The mean nearest-neighbour distance of SrTiAl2O6 (R32) is to be brought to 1.902 Å, within 0.001 Å, by varying the pressure. Each run is a PBEsol calculation in Quantum ESPRESSO 7.5. Only the settings 0, 2.5, 5 and 7.5 GPa are available for runs.

First run: 5 GPa, giving 1.895 Å.
So far the value is too low, and pressure usually brings the atoms closer together. Hence the next run uses 2.5 GPa. Result: 1.899 Å.
The last two runs give a linear estimate of about 0.6 GPa. At 0 GPa, the nearest available setting, the result is 1.902 Å.
That is within the tolerance. The search stops here, after three runs.